We search 13 crystals that contain cadmium for a band gap of 4.1 eV, allowing 0.1 eV. The band gap of each candidate is computed separately with G0W0@r2SCAN in VASP 6.6.1. The crystal structures had been relaxed with r2SCAN before these calculations. The mean atomic masses of the candidates, known in advance, are:

```
candidate           mean atomic mass (u)
ZnCdSeS (Pmm2)                        72
Ca2CdO3 (P-3m1)                       40
CdSe (zinc blende)                    96
Cd3HgSe4 (Cm)                        107
Cd2SeS (I-42d)                        84
ZnCd5S6 (P3m1)                        68
HgCdSe2 (Cm)                         118
CdCu2SiS4 (I-4)                       49
BeCdSe2 (P-4m2)                       70
CdSe (wurtzite)                       96
MgCdSeS (Pmm2)                        62
Mg2Cd2TeS3 (R3m)                      62
Cd2Pb2TeS3 (R3m)                     108
```

Among crystals that contain cadmium, a higher mean atomic mass has mostly gone with a smaller band gap in earlier results, and the search uses this as a guide. The calculation for Cd3HgSe4, the first candidate, yields a band gap of 1.0 eV. To raise the value, the next candidate has a lower mean atomic mass. This is CdCu2SiS4 at 49 u, giving 2.0 eV. The value is short of the target, so we pick Ca2CdO3, whose mean atomic mass is lower at 40 u. The calculation gives 4.1 eV. With this, the crystal that was looked for is found.